Using PBEsol in ABINIT, the density of 11 crystals that contain lithium is calculated one at a time until one comes to 4.604 g/cm³, within 0.200 g/cm³. Below, each candidate is listed with its mean atomic mass, which was known beforehand.

| candidate | mean atomic mass (u) |
|---|---|
| Li3Sb (P6_3/mmc) | 35.6 |
| LiWO3 (cubic perovskite) | 47.8 |
| LiV2BiO7 (C2) | 39.1 |
| LiF (wurtzite) | 13.0 |
| LiGaO2 (Fd-3m) | 27.2 |
| LiCoTe2 (R-3m) | 80.3 |
| LiCuS (P4/nmm) | 34.2 |
| Li2Se (antifluorite) | 31.0 |
| LiGaO2 (R3m) | 27.2 |
| KLiTa2O6 (C2) | 50.4 |
| Ba2LiReO6 (Fm-3m) | 56.4 |

The choice was guided by earlier results for crystals that contain lithium, where those with a higher mean atomic mass mostly had a higher density.

The first candidate was LiGaO2 (R3m), with a density of 4.173 g/cm³.

Since the result is below the target, I moved to a higher mean atomic mass and took Li2Se (31.0 u), which gave 2.924 g/cm³.

The result for Li2Se did not follow the rule of thumb and moved away from the target. The mean atomic mass is clearly not the only thing that matters, so I kept going. Since the result is below the target, I moved to a higher mean atomic mass and took LiWO3 (47.8 u), which gave 6.924 g/cm³.

Drawing a straight line through the last two results, the target should lie near a mean atomic mass of 38.1 u. The closest remaining candidate is LiV2BiO7 (39.1 u), which gave 4.717 g/cm³.

That matches the target of 4.604 g/cm³ within the tolerance, so this is the crystal I was looking for. It took four runs to find it.